A search of crystals of space group R-3m by elastic constant C11

I used SevenNet-0 in SevenNet to find which of 12 crystals of space group R-3m reaches an elastic constant C11 of 76.2 GPa. The tolerance was 9.0 GPa, and each run covered one candidate. I looked up the volume per atom for each candidate in earlier calculations. The table below lists them.

\begin{tabular}{lr}
\hline
candidate & volume per atom (Å³) \\
\hline
ScCuS2 & 21.901 \\
KBiTe2 & 38.092 \\
LuAgF4 & 14.723 \\
CuAsTe2 & 23.443 \\
ScAuF4 & 13.999 \\
KSbO2 & 16.969 \\
RbTaN2 & 14.959 \\
Eu2SeO & 22.316 \\
Pd3GeSn2 & 18.666 \\
NaIF2 & 22.568 \\
TaNb4N5 & 11.152 \\
Zr2SN & 15.348 \\
\hline
\end{tabular}

For crystals of space group R-3m, earlier results link the two properties in opposite directions. Those with a larger volume per atom mostly have a lower elastic constant C11. I picked candidates on that basis.

KSbO2 came first. Its elastic constant C11 is 103.8 GPa. That is too high. So the next candidate has a larger volume per atom: ScCuS2, at 21.901 Å³. It gives 78.5 GPa. That settles it, after two runs in total.